Crystals that contain tantalum screened for a prescribed volume per atom

This section describes a search among 11 crystals that contain tantalum for a volume per atom of 10.294 Å³, with a tolerance of 0.200 Å³. Calculations are performed with PET-OMAD-S in UPET, one candidate at a time. For all candidates, the mean atomic mass is available in advance, as listed below.

| candidate | mean atomic mass (u) |
|---|---|
| TaMo4 (I4/m) | 113 |
| TaAlO4 (I4_1md) | 45 |
| Ta3P2C (R32) | 103 |
| TaC2 (P6/mmm) | 68 |
| HfTaIr6 (Fm-3m) | 189 |
| TaWMo3P5 (P3m1) | 81 |
| TaNb3V2C6 (C2/m) | 53 |
| YTaO4 (P-4m2) | 56 |
| TaCu (P4/mmm) | 122 |
| ZrTiTa2Si4 (Pm) | 77 |
| TaWMoAs3 (P3m1) | 114 |

Among crystals that contain tantalum, earlier results show that the volume per atom is mostly larger where the mean atomic mass is higher. The candidates are chosen with this in mind.

1. A first calculation is made for YTaO4, yielding 11.184 Å³.
2. A lower mean atomic mass is sought in the next candidate because the last result lies above the target. This leads to TaAlO4, with 45 u, which gives 10.309 Å³.

This crystal is therefore accepted as the one looked for, and the search is concluded.